**Selecting, from films with (11-20) faces that contain arsenic, a crystal of given work function**

The aim is to identify which of 12 films with (11-20) faces that contain arsenic has a work function of 4.414 eV, to within 0.050 eV. The work function is calculated with PBEsol in VASP 6.6.1, one candidate at a time. For each candidate, the mean nearest-neighbour distance has been determined in previous calculations, as summarised in the table below.

\begin{tabular}{lrrr}
\hline
candidate & crystal structure & film & mean nearest-neighbour distance (Å) \\
\hline
SbAs(11-20) & R3m & 18.3 Å & 2.66 \\
In3Sb2As(11-20) & P-3m1 & 4.1 Å & 2.71 \\
BaPdAs(11-20) & P-6m2 & 4.3 Å & 2.63 \\
MgSiAs2(11-20) & P3m1 & 6.0 Å & 2.40 \\
NbMoAs2(11-20) & P-6m2 & 9.5 Å & 2.52 \\
B3SbAs2(11-20) & P3m1 & 5.2 Å & 2.07 \\
NiAs(11-20) & NiAs type & 7.2 Å & 2.33 \\
BiAs(11-20) & R3m & 4.2 Å & 2.77 \\
B5SbAs4(11-20) & R3m & 5.2 Å & 2.06 \\
CaAgAs(11-20) & P6\_3/mmc & 6.6 Å & 2.69 \\
Cu2AsBr(11-20) & P3m1 & 8.9 Å & 2.32 \\
AlB4As5(11-20) & R3m & 5.3 Å & 2.08 \\
\hline
\end{tabular}

The choice of candidates draws on earlier results for films with (11-20) faces that contain arsenic, which indicate that a larger mean nearest-neighbour distance mostly goes together with a smaller work function. As the first candidate, In3Sb2As(11-20) is calculated, yielding a work function of 4.255 eV. To raise the result, a candidate with a smaller mean nearest-neighbour distance is selected, namely BaPdAs(11-20) (2.63 Å). It yields 3.525 eV. With BaPdAs(11-20), the result diverged from the target in spite of the rule of thumb, which suggests that more than the mean nearest-neighbour distance is involved. To raise the result, a candidate with a smaller mean nearest-neighbour distance is selected, namely Cu2AsBr(11-20) (2.32 Å). It yields 4.985 eV. Drawing a straight line through the two most recent results, the target corresponds to a mean nearest-neighbour distance of roughly 2.44 Å. Among the candidates left, MgSiAs2(11-20), with 2.40 Å, lies closest, and its calculation gives 5.128 eV. Against the expected tendency, MgSiAs2(11-20) takes the value further from the target. Evidently, the mean nearest-neighbour distance does not determine the outcome on its own. To lower the result, a candidate with a larger mean nearest-neighbour distance is selected, namely NbMoAs2(11-20) (2.52 Å). It yields 4.374 eV. The deviation from the target lies within the tolerance. This crystal is accordingly the one sought, found after five runs.